## The band gap of sheets that contain antimony and a search for a set value

Goal: a band gap of 0.508 eV, within 0.080 eV, among 13 sheets that contain antimony. Candidates are calculated singly with PBE+D3(BJ) in VASP. Table: mean nearest-neighbour distance for each candidate, taken from earlier calculations.

| candidate | form | mean nearest-neighbour distance (Å) |
|---|---|---|
| VSbN2Cl2 | single layer | 2.2435 |
| InSb3Te6 | 2 layers | 2.9908 |
| SbAsI6 | 2 layers | 2.8924 |
| BiSb7Te12 | single layer | 3.0196 |
| SbP2 | single layer | 2.3879 |
| Ga2Sb4Te3Se6 | 2 layers | 2.7068 |
| SbBr3 | 4 layers | 2.7591 |
| ScBiSb2Te6 | single layer | 2.9553 |
| Sb6Te8S | single layer | 2.9806 |
| BiSbTe3 | parallel, Te over Sb | 3.0528 |
| Sb2Se3 | parallel, Se over a deeper Se | 2.8329 |
| NbSbC2 | turned 180°, Sb over Nb | 2.1019 |
| SbAsTeSe2 | turned 180°, Se over As | 2.7728 |

For sheets that contain antimony, earlier results link mean nearest-neighbour distance and band gap: where the mean nearest-neighbour distance is larger, the band gap is mostly larger. This trend guides the choice.

Starting with InSb3Te6, the band gap comes out as 0.187 eV. The value falls short of the target. A crystal with a larger mean nearest-neighbour distance is next, BiSbTe3 with 3.0528 Å, and it gives 0.552 eV. This is the crystal sought. It was found after two runs.